For ZnCl2 (Pna2_1), the question is which share of Zn replaced by Mg gives a formation energy of −1.70 eV/atom, to within 0.03 eV/atom. It is answered with r2SCAN calculations in VASP. The available settings are limited to 0, 25, 50, 75 and 100 %.

A first run at 100 % yields −2.05 eV/atom.
Too low at the first, end-of-range setting. That leaves settings on one side only. The next, 75 %, gives −1.88 eV/atom.
Drawing a straight line through the last two results gives about 49 %, so the next run is at 50 %, the nearest setting. It gives −1.70 eV/atom.
That is close enough to −1.70 eV/atom, and the search finishes here.